At which biaxial strain in the (001) plane does the mean nearest-neighbour distance of BaZrTe6 (Amm2) reach 3.0988 Å, within 0.0020 Å? Calculations with PBE+D3(BJ) in GPAW 26.7.0 answer this. Calculations can be run at -0.75, 0, +0.75 and +1.5 % only.

The search starts at 0 %, with a result of 3.0798 Å. The value so far is too low. Since stretching a crystal usually moves its atoms apart, the next run uses +1.5 %, which gives 3.1058 Å. Taking the last two runs as a straight line, the target falls at about +1.10 %. The closest setting available, +0.75 %, yields 3.0945 Å. Between the neighbouring settings +0.75 % and +1.5 % the result passes 3.0988 Å without either coming within the tolerance. The nearest result is 3.0945 Å, for +0.75 %. A straight line between the two gives the target at about +1.04 %.

For reference, the complete sequence of runs is tabulated below.

| strain (%) | mean nearest-neighbour distance (Å) |
|---|---|
| 0 | 3.0798 |
| 1.5 | 3.1058 |
| 0.75 | 3.0945 |